## Finding the biaxial strain in the (001) plane that gives W4Se3S5 (Pm) a chosen minimum direct gap

The question is at which biaxial strain in the (001) plane the minimum direct gap of W4Se3S5 (Pm) reaches 1.23 eV. A tolerance of 0.01 eV is allowed. Calculations with r2SCAN+D3(BJ) in VASP answer it. The available settings are 0, +1, +2 and +3 %. No others can be used.

A run at +1 % comes first. It returns 1.45 eV. The result exceeds the target. We need a second point to see the trend. At +2 %, the value is 1.33 eV.

From the last two runs, a straight line gives about +2.8 %. We take +3 %, the nearest setting. It returns 1.23 eV. The result is close enough to 1.23 eV. No further run is needed.